The task is to find which of 14 crystals that contain oxygen has a maximum zone-centre phonon frequency without LO shift of 573.6 cm⁻¹, to within 20.0 cm⁻¹. We work through the candidates one by one. The calculations use r2SCAN+D4 in the unnamed plane-wave code.

For each candidate, the mean nearest-neighbour distance is already known from earlier calculations. The table shows these values.

```
candidate  structure  mean nearest-neighbour distance (Å)
Na2TlAgO2       I4mm                                 2.15
AlBiO3           R-3                                 1.93
Ca2MgO3        P-3m1                                 2.28
SrCd2O3         Immm                                 2.28
La4TeSO4        Cmmm                                 2.59
BiO2            C2/c                                 2.10
Au2SO4          Fddd                                 1.65
Bi2SCl2O       P-4m2                                 2.77
SrBiIO2         Cmcm                                 2.53
MgGaInO4        Imma                                 2.02
SrCu2O2     I4_1/amd                                 1.95
CsSe2O6        Fd-3m                                 1.98
Sb2O3          P-3m1                                 2.23
SiO2          C222_1                                 1.61
```

Earlier results for crystals that contain oxygen show a trend. Those with a larger mean nearest-neighbour distance mostly have a lower maximum zone-centre phonon frequency without LO shift. I used this to choose the next candidate.

For La4TeSO4, the first candidate, we get 541.7 cm⁻¹. This is too low. So we pick a crystal with a smaller mean nearest-neighbour distance: SrBiIO2, with 2.53 Å. It gives 539.8 cm⁻¹. The result for SrBiIO2 moved away from the target. This goes against the rule of thumb. So mean nearest-neighbour distance is not all that counts. We continue the search. Since the result is too low, we look for a smaller mean nearest-neighbour distance. Ca2MgO3 has 2.28 Å. Its result is 574.5 cm⁻¹. That matches the target of 573.6 cm⁻¹ within the tolerance. The search ends with this crystal.